Our task is to find, among 17 crystals with the half-Heusler structure, a crystal with a formation energy of 0.92 eV/atom, within 0.06 eV/atom. Each candidate is calculated in turn with r2SCAN, using the unnamed plane-wave code.

The following table summarises the mean nearest-neighbour distance for all candidates, as obtained in earlier calculations.

| candidate | mean nearest-neighbour distance (Å) |
|---|---|
| ThPdSn | 2.935 |
| CoPtSi | 2.366 |
| RuWSi | 2.508 |
| NiSiAs | 2.444 |
| LiInSn | 2.811 |
| PdPtSi | 2.463 |
| VFeBi | 2.551 |
| ThPtSn | 2.943 |
| HfNiGe | 2.520 |
| NiIrSi | 2.383 |
| HfRhSb | 2.713 |
| NiSnSb | 2.731 |
| NiGeAs | 2.496 |
| LuAuSn | 2.859 |
| MgCuSn | 2.675 |
| ThNiSn | 2.841 |
| NiSiC | 2.172 |

Our choice is guided by earlier results for crystals with the half-Heusler structure, in which a larger mean nearest-neighbour distance mostly went along with a lower formation energy.

For the first candidate, HfRhSb, the formation energy comes to −1.06 eV/atom.

As the last result is too low, we pick NiSiC, whose mean nearest-neighbour distance of 2.172 Å is smaller, and find 0.89 eV/atom.

Since this is within the tolerance of the target, this crystal is the one we were looking for.